Search among crystals that contain iron for a crystal with a prescribed net spin moment per atom

The aim was to identify, among 13 crystals that contain iron, a crystal whose net spin moment per atom equals 1.7 μB to within 0.1 μB. Calculations at the vdW-DF-cx level were run with SIESTA for one candidate at a time. All structures had been relaxed previously, using PBE.

The table below gives the density of states near the Fermi level of each candidate, as obtained in earlier calculations.

| candidate | DOS within 0.2 eV of the Fermi level (states/eV per atom) |
|---|---|
| YFe2B2 (I4/mmm) | 0.774 |
| La2VFeO6 (P4/mmm) | 0.423 |
| FeNi3 (Cu3Au type) | 0.748 |
| FeCoB2 (Amm2) | 0.652 |
| TiFe3O6 (R3) | 0.614 |
| MnFe4Ni3Pt2 (Pm) | 0.728 |
| Fe3Co2Ni (P-3m1) | 1.245 |
| FeNi (P2/m) | 0.822 |
| FeNiC2O6 (R-3) | 0.755 |
| Fe3Pt (Cu3Au type) | 1.075 |
| Fe3Ni4Hg (Pmmm) | 0.811 |
| CrFe3O6 (R3) | 0.629 |
| FeCuRe2 (Pmm2) | 0.776 |

For crystals that contain iron, it was found earlier that the net spin moment per atom is mostly larger where the density of states near the Fermi level is higher. This trend is used in selecting candidates. A first calculation for CrFe3O6 gave 0.7 μB. Since the last result was too low, a candidate with a higher density of states near the Fermi level was taken. For Fe3Ni4Hg (0.811 states/eV per atom), 1.3 μB was obtained. The value falls short of the target. Accordingly, FeNi, whose density of states near the Fermi level is higher at 0.822 states/eV per atom, was calculated next and yielded 1.6 μB. This crystal meets the tolerance and is recorded as the result of the search, which required three runs.